Problem: find the biaxial strain in the (001) plane for which the minimum direct gap of ZrO2 (P4_2/nmc) is 5.893 eV, within 0.030 eV. Method: calculations with HSE06, carried out in VASP. The structures used here come from an earlier relaxation with PBE. Keep in mind that the crystal can be computed at -1.5, 0, +1.5 and +3 % only.

The search begins with a run at 0 %, which gives 5.763 eV. Too low so far. To learn which way the value moves, we make a second run at +1.5 %, which gives 5.522 eV. A straight line through the last two runs reaches the target at about -0.8 %. The nearest available setting is -1.5 %, which gives 5.884 eV. No more runs are needed, since this result is within the tolerance of the target.